**A search among crystals of space group I4_1/amd that contain oxygen for a wanted volume per atom**

Among 12 crystals of space group I4_1/amd that contain oxygen, which one has a volume per atom of 10.749 Å³, within 0.200 Å³? To answer this, we calculate the volume per atom with r2SCAN+D3(BJ) in the unnamed code, one candidate after another.

The mean atomic mass requires no new calculation. The table shows it for every candidate.

<table>
<tr><th>candidate</th><th>mean atomic mass (u)</th></tr>
<tr><td>BaCu2O2</td><td>59</td></tr>
<tr><td>IrO2</td><td>75</td></tr>
<tr><td>TaBO4</td><td>43</td></tr>
<tr><td>ZrGeO4</td><td>38</td></tr>
<tr><td>HfGeO4</td><td>53</td></tr>
<tr><td>ZrSiO4</td><td>31</td></tr>
<tr><td>NbBO4</td><td>28</td></tr>
<tr><td>ZrO2</td><td>41</td></tr>
<tr><td>TiO2</td><td>27</td></tr>
<tr><td>HfO2</td><td>70</td></tr>
<tr><td>BSbO4</td><td>33</td></tr>
<tr><td>HfSiO4</td><td>45</td></tr>
</table>

We draw on earlier results for crystals of space group I4_1/amd that contain oxygen. In these, a higher mean atomic mass usually comes with a larger volume per atom. The search is guided accordingly.

We begin with TaBO4. The result is 8.794 Å³.

Too low. We move to a higher mean atomic mass and select BaCu2O2, with 59 u. There the value is 16.190 Å³.

Drawing a straight line through the last two points, we expect the target at a mean atomic mass of roughly 47 u. We take HfSiO4 (45 u), the nearest remaining. The result is 10.712 Å³.

This crystal meets the requirement, and the search ends.